**Which of the films that contain tellurium has the electron affinity we are after?**

In this example we search 12 films that contain tellurium for one with an electron affinity of 4.7 eV, within 0.1 eV. Each candidate's electron affinity is calculated in turn with PBEsol in CP2K. Note for beginners: the structures were not relaxed with the same method. That step was done beforehand with r2SCAN.

Here is the band gap of each candidate, as found in earlier calculations.

```
candidate	crystal structure	film	band gap (eV)
CdTe(10-10)	wurtzite	4.0 Å	1.8
MgCdTe2(11-20)	R3m	9.2 Å	1.9
CdPb4Te5(110)	I4/m	7.1 Å	0.9
ZnCd2Hg3Te3S3(010)	Cm	13.0 Å	0.5
SnPbTeSe(11-20)	R3m	8.8 Å	0.8
Zn3TeSeS(100)	Imm2	8.1 Å	1.4
Ge2Sb2Te5(010)	Cm	6.0 Å	0.8
Bi2TeO2(101)	I4/mmm	11.4 Å	0.6
BaTeO3(001)	P2_1/m	20.3 Å	2.6
BaMo3Te3(0001)	P6_3/m	4.6 Å	0.9
Pb6Te5Se(10-10)	P-3m1	7.8 Å	0.6
MgZnTe2(11-20)	P3m1	8.8 Å	2.2
```

Earlier results for films that contain tellurium show that those with a larger band gap mostly have a smaller electron affinity. We use this to guide our choice.

We begin with Bi2TeO2(101), which gives an electron affinity of 3.4 eV. The result is below the target, so the next candidate should have a smaller band gap. We choose ZnCd2Hg3Te3S3(010), with 0.5 eV, and get 4.7 eV. That falls within the tolerance, so the search among the crystals is complete.